Among 8 crystals that contain bismuth, we look for a density of states near the Fermi level of 0.58 states/eV per atom, allowing a tolerance of 0.02 states/eV per atom. The density of states near the Fermi level is computed with BLYP in VASP, one candidate at a time. Relaxation of the crystal structures had been carried out earlier, with PBE. The following table gives the mean atomic mass, which is known for all candidates.

| candidate | structure | mean atomic mass (u) |
|---|---|---|
| Cd2BiPTe6 | P31m | 123 |
| GaBi | P4/nmm | 139 |
| NiSnBi2O6 | Cm | 69 |
| FeSnBi2O6 | Cm | 69 |
| Cd2BiAsTe6 | P31m | 127 |
| TaBiSe2O2 | Cmmm | 97 |
| CsMn2Bi2 | I4/mmm | 132 |
| BiSbSe2O2 | Cmmm | 87 |

For crystals that contain bismuth, earlier results indicate that the density of states near the Fermi level is mostly higher when the mean atomic mass is higher. The search makes use of this.

A first calculation for BiSbSe2O2 yields 0.49 states/eV per atom.

Because this is too low, the search moves to Cd2BiPTe6, a crystal with a higher mean atomic mass of 123 u. Its result is 0.53 states/eV per atom.

With the result below the target, we continue with Cd2BiAsTe6, whose mean atomic mass is higher at 127 u. It gives 0.59 states/eV per atom.

With this result, the crystal sought has been found, after three runs in total.